To identify the share of Ga replaced by Al giving a density of 4.7 g/cm³ (tolerance 0.1 g/cm³) for ScGaO3 (R32), we performed SevenNet-l3i5 calculations in SevenNet 0.13.0 at several settings. Runs are available at 0, 25, 50, 75 and 100 % and at no other settings.

The first run, at 50 %, gives 4.4 g/cm³. The value is too low. A further run at 25 % was needed to determine the direction of the trend, and gives 4.7 g/cm³. With the target of 4.7 g/cm³ now matched within the tolerance, the search ends after two runs.